I look for a Debye temperature of 817 K, within 20 K, among 12 crystals that contain aluminium. Each candidate is calculated separately with MACE-MPA-0 in MACE 0.3.16.

Each candidate with its known mean atomic mass:

<table>
<tr><th>candidate</th><th>structure</th><th>mean atomic mass (u)</th></tr>
<tr><td>AlGaSbP</td><td>Pm</td><td>62.4</td></tr>
<tr><td>Al3As2P</td><td>I-4m2</td><td>43.6</td></tr>
<tr><td>Al3Ru4Mo</td><td>I4/mmm</td><td>72.6</td></tr>
<tr><td>TaAlFe2</td><td>Heusler</td><td>79.9</td></tr>
<tr><td>LuAl3O6</td><td>R3</td><td>35.2</td></tr>
<tr><td>AlInBi2</td><td>R3m</td><td>139.9</td></tr>
<tr><td>YAl4Ga3N8</td><td>Cm</td><td>32.4</td></tr>
<tr><td>AlGaB2N4</td><td>Cm</td><td>21.8</td></tr>
<tr><td>AlGa3In2AsP5</td><td>Cm</td><td>58.0</td></tr>
<tr><td>AlGaIr2</td><td>P4/mmm</td><td>120.3</td></tr>
<tr><td>Al2AsP</td><td>R3m</td><td>40.0</td></tr>
<tr><td>TaAlIr2</td><td>P4/mmm</td><td>148.1</td></tr>
</table>

Previous results for crystals that contain aluminium link mean atomic mass and Debye temperature. Those with a higher mean atomic mass mostly have a lower Debye temperature, and I choose on that basis.

I start with AlGa3In2AsP5. Its Debye temperature comes out at 342 K.

Too low a result was obtained, and the next candidate, AlGaB2N4, was picked for its lower mean atomic mass of 21.8 u. Its result is 896 K.

A linear estimate gives a mean atomic mass of about 27.0 u. Among the remaining candidates, YAl4Ga3N8 is closest with 32.4 u. It gives 594 K.

I found no match. From the results so far and the rule behind the search, the crystal I want should have a mean atomic mass between 21.8 u and 32.4 u, but none of the untried candidates falls in that range. The closest was AlGaB2N4, at 896 K.